The target is a formation energy of -3.291 eV/atom, within 0.100 eV/atom, among 9 crystals of space group F-43m. Calculations with LDA in VASP 6.6.1 were done for one candidate at a time.

The mean nearest-neighbour distance of each candidate is already known from earlier calculations and is listed in the table below.

<table>
<tr><th>candidate</th><th>mean nearest-neighbour distance (Å)</th></tr>
<tr><td>CaMgCo4S8</td><td>2.27</td></tr>
<tr><td>MgZnAl4O8</td><td>1.91</td></tr>
<tr><td>InCoCuAu</td><td>2.63</td></tr>
<tr><td>ZrNi5</td><td>2.43</td></tr>
<tr><td>TiNbCu4</td><td>2.52</td></tr>
<tr><td>YInCu4</td><td>2.63</td></tr>
<tr><td>HfNi5</td><td>2.43</td></tr>
<tr><td>RbCaHfNbO6</td><td>2.15</td></tr>
<tr><td>InCu4Ag</td><td>2.56</td></tr>
</table>

Previous results indicate that, for crystals of space group F-43m, those with a larger mean nearest-neighbour distance tend to have a higher formation energy as well. I used this to select the candidates.

1. For the first candidate, HfNi5, the formation energy is -0.381 eV/atom.
2. Since the result is too high, I moved to MgZnAl4O8, whose mean nearest-neighbour distance is smaller at 1.91 Å, and this gives -3.235 eV/atom.

As this falls within the tolerance, this crystal is the one sought, and no further crystals were examined.